We search for the biaxial strain in the (001) plane that brings the mean nearest-neighbour distance of Sr2CaMgCu4Sb4 (C2/m) to 2.753 Å. The tolerance is 0.001 Å. All runs use PBEsol in the unnamed code. Runs are possible only at -1, -0.5, 0, +0.5 and +1 %.

We start at -1 %. The result is 2.747 Å.

The value so far is too low. We know that stretching a crystal usually moves its atoms apart. This points to 0 % as the next setting. It gives 2.753 Å.

This result meets the target. The search stops after two runs.